I tried to identify which of 14 crystals of space group R3m that contain ruthenium has a Young's modulus matching 132.1 GPa within 8.0 GPa. For this I ran MACE-MPA-0 calculations in MACE, one candidate at a time. I started from earlier calculations of the volume per atom, which I collected for all candidates in this table:

| candidate | volume per atom (Å³) |
|---|---|
| Co2NiRuSi8 | 13.6 |
| CoPdRu2Si8 | 14.9 |
| CoNiRu2Si8 | 14.2 |
| NiCu2Ru | 12.4 |
| Ti5AlRuC3 | 12.7 |
| ZnRuAs2 | 22.0 |
| Ni2CuRu | 12.1 |
| Co2Ni2RuSi10 | 13.5 |
| Co2PtRu2Si10 | 14.5 |
| NiAg2Ru | 15.1 |
| Ta2Ni3Ru2Si8 | 15.0 |
| CoNi2Ru2Si10 | 14.0 |
| Co2PdRu2Si10 | 14.5 |
| Co2NiRu | 11.9 |

Earlier results for crystals of space group R3m that contain ruthenium show that those with a larger volume per atom mostly have a lower Young's modulus. I used this to guide my choice.

The search started with ZnRuAs2, whose Young's modulus turned out to be 20.7 GPa. The value was too low. I therefore picked NiAg2Ru, with a smaller volume per atom of 15.1 Å³, and got 127.6 GPa. That meets the target of 132.1 GPa within the tolerance, so this is the crystal I wanted, found after two runs.